The question is which of 9 crystals that contain silicon has a band gap of 4.357 eV, within 0.200 eV. I calculate the band gap with PBE in GPAW 26.7.0, one candidate at a time. These values use structures that I first relax with LDA.

Here is the known mean atomic mass of every candidate.

| candidate | mean atomic mass (u) |
|---|---|
| Si3N4 (P6_3/m) | 20 |
| Si5GeN8 (Pm) | 23 |
| TiSiN2O (Cc) | 24 |
| Zr2NiPtSi4 (Pm) | 69 |
| Zr3Si3N8 (R3) | 34 |
| TiSi2 (Fddd) | 35 |
| Y2Ni2SiTe (R3m) | 75 |
| AgAuHgSiSe4 (I-4) | 106 |
| Mn3Pd3Si2Ge (P-6) | 68 |

For crystals that contain silicon, earlier results show the band gap mostly falling as the mean atomic mass rises. I use this to pick the next candidate.

The first candidate is AgAuHgSiSe4, with a band gap of 0.000 eV. The value is too low. Next is TiSi2, with a lower mean atomic mass of 35 u, and it gives 0.000 eV. That is too low, so I take a crystal with a lower mean atomic mass next: Si3N4, whose mean atomic mass is 20 u. It gives 4.379 eV. That is within the tolerance, so this is the crystal the search was for.